Searching crystals that contain aluminium for a target elastic constant C11

Which of 13 crystals that contain aluminium had an elastic constant C11 of 143.2 GPa, within 10.0 GPa? To find out, we calculated the elastic constant C11 of one candidate at a time, using PBEsol+D3(BJ) in SIESTA. Before starting, we collected the volume per atom of every candidate from earlier calculations, as shown in the following table.

```
candidate,structure,volume per atom (Å³)
AlSb,zinc blende,28.74
Al5As2P3,I-4m2,21.17
Al3P2N,P3m1,16.65
LuAl3O6,R3,9.42
AlIn5P6,P3m1,24.28
ZnAlAsSe,R3m,22.44
AlGa2As3,P3m1,22.49
AlInP2,P3m1,22.57
AlHgAsSe,R3m,24.99
Al2SeS,R3m,22.33
Al2O3,R-3c,8.50
Al2PN,P3m1,14.77
Al2SbAs,R3m,25.63
```

We used a trend seen in earlier results for crystals that contain aluminium: those with a larger volume per atom mostly had a lower elastic constant C11. This guided which candidate we picked.

As the first candidate we took Al2PN. The result was 186.0 GPa.

Too high. We moved to a crystal with a larger volume per atom and chose Al3P2N, at 16.65 Å³. Its result was 168.5 GPa.

We drew a straight line through the last two results. It reached the target at a volume per atom of about 19.37 Å³, so we took Al5As2P3, the closest remaining candidate at 21.17 Å³. It gave 149.3 GPa.

The value lay within the tolerance, so this crystal was the one, and the search was complete after three runs.